Tuning the volume per atom of CoPd3Si2Ge2 (Pm): a search over pressure

The aim is to find the pressure at which the volume per atom of CoPd3Si2Ge2 (Pm) reaches 13.636 Å³, to within 0.030 Å³. This is determined from calculations with LDA in VASP. Calculations are available only at 0, 3, 6 and 9 GPa.

The search begins at 0 GPa, which gives 14.078 Å³.

At this stage the result is too high. It is known that pressure lowers the volume per atom, so the search moved to 6 GPa, which gave 13.643 Å³. The result is within the tolerance, and no further runs are needed.